Density of CuBiTeO (P4/nmm) as a function of biaxial strain in the (100) plane

Using PET-OMat-S in UPET 0.3.1, runs at several settings of the biaxial strain in the (100) plane are made until the density of CuBiTeO (P4/nmm) lies within 0.02 g/cm³ of 8.55 g/cm³. The available settings are limited to -1, 0, +1 and +2 %.

At 0 %, the first run yields 8.65 g/cm³. So far the value is too high. The next setting, +2 %, is chosen on the side indicated by the fact that stretching a crystal usually lowers its density, and it gives 8.44 g/cm³. A straight line through the two latest runs meets the target at roughly +1.0 %. The next run is therefore at +1 %, the nearest available setting, giving 8.55 g/cm³. The target value 8.55 g/cm³ is reached within the tolerance, which ends the search.